# Which biaxial strain in the (0001) plane gives the volume per atom we want for SiO2 (P3_221)

This search looks for the biaxial strain in the (0001) plane at which the volume per atom of SiO2 (P3_221) hits 12.131 Å³ to within 0.020 Å³, using non-SCC DFTB as implemented in DFTB+ 25.1. Runs are possible only at -1, -0.5, 0, +0.5 and +1 %.

Starting point: -0.5 %, which gives 12.175 Å³.

Our last value was too high, and since stretching a crystal usually gives it more volume, we know where to look next. The run at -1 % gives 12.056 Å³.

The search ends without a match. The target of 12.131 Å³ lies between the results for -1 % and -0.5 %, which are neighbouring settings, but neither result is within the tolerance. The closer one is -0.5 %, with 12.175 Å³. A straight line between the two results reaches the target at about -0.68 %.